**Finding the biaxial strain in the (0001) plane that gives WMoSe4 (P-6m2) a target band gap**

Using VASP at the rev-vdW-DF2 level, we searched for the biaxial strain in the (0001) plane giving WMoSe4 (P-6m2) a band gap of 0.89 eV, within 0.01 eV. We can carry out calculations at -1, 0, +1 and +2 %, and at no other settings.

Starting at 0 %, we obtain 0.85 eV. This falls short of the target. To find the direction, a second run at +1 % was needed, and it gives 0.82 eV. A straight line through the last two runs reaches the target at about -1.3 %. The nearest available setting is -1 %, which gives 0.89 eV. That meets the tolerance, and the search finishes after three runs.

The runs described above are listed below in the order in which they were carried out.

```
strain (%)  band gap (eV)
0                    0.85
1                    0.82
-1                   0.89
```